## Adjusting the thickness of a film with (110) faces to obtain a given mean nearest-neighbour distance in NiCuSi (half-Heusler)

To find the thickness of a film with (110) faces for which the mean nearest-neighbour distance of NiCuSi (half-Heusler) is 2.3147 Å (within 0.0005 Å), I ran a series of PET-OMat-S calculations in UPET 0.3.1. Only 3.8, 5.7, 7.6 and 9.5 Å can be used as settings.

Starting at 3.8 Å, I obtain 2.3010 Å.

The value from the first run, taken at an end of the range, was too low. The settings left to try all lie on the same side of it. Of these, 7.6 Å is next, with a result of 2.3147 Å.

That is close enough to the target of 2.3147 Å, and no further runs were needed.